Target: a mean nearest-neighbour distance of 2.403 Å for Al3As2P (P3m1), within 0.002 Å. Setting varied: biaxial strain in the (10-10) plane. Each run is calculated with PBEsol in GPAW 26.7.0. Runs are available only at the following settings: -2, -1, 0, +1 and +2 %.

At 0 %, the first run yields 2.414 Å. It is known that stretching a crystal usually moves its atoms apart. As the value so far is too high, -1 % is the appropriate next setting. It yields 2.402 Å.

With this result inside the tolerance, the workflow finishes after two runs. By interpolation, the setting for exactly 2.403 Å is about -0.92 %.